## LiMg6MnO8 (P4/mmm): the biaxial strain in the (100) plane for a given mean nearest-neighbour distance

The task is to find the biaxial strain in the (100) plane at which LiMg6MnO8 (P4/mmm) has a mean nearest-neighbour distance of 2.030 Å, within 0.002 Å. The calculations use PET-OMat-S in UPET 0.3.1. Results can be obtained at -2, -1, 0, +1 and +2 % only.

The search starts at 0 %. The result is 2.049 Å. So far the value is too high. It is known that stretching a crystal usually moves its atoms apart. This points to -2 % as the next setting. The result is 2.013 Å.

By a straight line through the last two results, the target lies at about -1.1 %. The nearest setting available is -1 %. There the result is 2.031 Å. This is within the tolerance of the target. The search ends with three runs in total.